### Selecting, from crystals that contain hafnium, a crystal of given formation energy

The question considered here is which of 9 crystals that contain hafnium reaches a formation energy of −1.891 eV/atom to within 0.050 eV/atom. Calculations in UPET with PET-OMAD-S address it, candidate by candidate.

The volume per atom of each candidate is known from earlier calculations and is listed in the following table.

\begin{tabular}{lrr}
\hline
candidate & structure & volume per atom (Å³) \\
\hline
HfAu2 & I4/mmm & 17.921 \\
Hf4AlC3 & P6\_3/mmc & 14.348 \\
ZrHfN2 & P4/mmm & 11.566 \\
ZrHfCN & P4/mmm & 12.010 \\
Zr3Hf2TiN6 & P3m1 & 11.248 \\
Hf3AlC & Cmcm & 17.039 \\
Zr2HfTiN4 & P-6m2 & 11.034 \\
ZrHfWC3 & P3m1 & 11.564 \\
HfNbB4 & P6/mmm & 9.389 \\
\hline
\end{tabular}

Among crystals that contain hafnium, a larger volume per atom has generally been found to accompany a higher formation energy in earlier results. The selection of candidates is guided accordingly.

1. For ZrHfCN, the first crystal considered, the formation energy comes out as −1.521 eV/atom.
2. To lower the result, a candidate with a smaller volume per atom is selected, namely Zr2HfTiN4 (11.034 Å³). It yields −1.879 eV/atom.

The result matches the target of −1.891 eV/atom within the tolerance, so this crystal is identified as the one sought.